### Finding the biaxial strain in the (0001) plane that gives W2Te2SeS (P3m1) a target density

The task is to find the biaxial strain in the (0001) plane at which the density of W2Te2SeS (P3m1) reaches 9.237 g/cm³, within 0.040 g/cm³. Each run is an LDA calculation in GPAW. The set of permitted settings is limited to -3, -1.5, 0, +1.5 and +3 %.

Starting at 0 %, the run returns 9.682 g/cm³.

The current value is too high. Since stretching a crystal usually lowers its density, the next run uses +3 %, which gives 9.253 g/cm³. This value is close enough to the target, and the search stops here.